The band gap of 10 films that contain oxygen is calculated one by one with PBE in Quantum ESPRESSO until one comes to 1.04 eV within 0.10 eV.

Known mean nearest-neighbour distance of the candidates, from earlier calculations:

```json
[
  {"candidate": "Na2HgO2(110)", "crystal structure": "–", "film": "7 Å, Hg at the surface", "mean nearest-neighbour distance (Å)": 2.14},
  {"candidate": "SnSiO4(100)", "crystal structure": "I-4", "film": "8.0 Å", "mean nearest-neighbour distance (Å)": 1.69},
  {"candidate": "LiAlO2(001)", "crystal structure": "P4_12_12", "film": "6.3 Å", "mean nearest-neighbour distance (Å)": 1.75},
  {"candidate": "NbVO5(010)", "crystal structure": "Cm", "film": "3.7 Å", "mean nearest-neighbour distance (Å)": 1.74},
  {"candidate": "VO2(001)", "crystal structure": "P4_2/mnm", "film": "7.1 Å", "mean nearest-neighbour distance (Å)": 1.83},
  {"candidate": "Ag2O(111)", "crystal structure": "Pn-3m", "film": "5.6 Å", "mean nearest-neighbour distance (Å)": 2.09},
  {"candidate": "SnPbO2(11-20)", "crystal structure": "R3m", "film": "5.7 Å", "mean nearest-neighbour distance (Å)": 2.15},
  {"candidate": "TiTaO4(010)", "crystal structure": "Cmmm", "film": "13.6 Å", "mean nearest-neighbour distance (Å)": 1.98},
  {"candidate": "TaVO5(100)", "crystal structure": "Pmn2_1", "film": "9.4 Å", "mean nearest-neighbour distance (Å)": 1.76},
  {"candidate": "ZnO(10-10)", "crystal structure": "wurtzite", "film": "8.5 Å", "mean nearest-neighbour distance (Å)": 1.93}
]
```

Earlier results for films that contain oxygen show that those with a larger mean nearest-neighbour distance mostly have a smaller band gap. This trend guides the choice of candidates, and it applies only to films that contain oxygen. The search begins with Na2HgO2(110), whose band gap comes out at 1.96 eV. Above target, so a larger mean nearest-neighbour distance is needed. SnPbO2(11-20), at 2.15 Å, gives 1.08 eV. The value lies within the tolerance, so this crystal is the answer to the search.